The question is which of 12 crystals that contain potassium has a maximum zone-centre phonon frequency without LO shift of 213 cm⁻¹, within 30 cm⁻¹. The maximum zone-centre phonon frequency without LO shift is calculated with PBE in VASP, one candidate at a time. The volume per atom of every candidate is available from previous calculations, listed below.

| candidate | structure | volume per atom (Å³) |
|---|---|---|
| K2AgSb | Cmcm | 35.317 |
| K2AuBi | F-43m | 30.115 |
| K2TaNbO6 | Fm-3m | 13.062 |
| KTlBr2 | P-3m1 | 38.437 |
| KNa2Cl3 | Immm | 26.251 |
| K2ZrAlBO6 | R3m | 14.593 |
| KNbAg2S4 | I-42m | 25.990 |
| RbKGeF6 | P3m1 | 16.254 |
| KNaCl2 | R-3m | 27.456 |
| KPb2 | cubic Laves | 37.042 |
| KCdCl3 | cubic perovskite | 29.049 |
| K4NaCl5 | I4/m | 30.634 |

Earlier results for crystals that contain potassium show that those with a larger volume per atom mostly have a lower maximum zone-centre phonon frequency without LO shift. That is a useful guide when choosing the next candidate.

1. The calculation for K2TaNbO6, the first candidate, gives 867 cm⁻¹.
2. We are above the target, so I chose K2AuBi, which has a larger volume per atom (30.115 Å³). The calculation gives 141 cm⁻¹.
3. A linear estimate from the last two results suggests a volume per atom of about 28.424 Å³. Among those left, KCdCl3 is closest with 29.049 Å³. Its result is 233 cm⁻¹.

So this crystal is the one, found after three runs.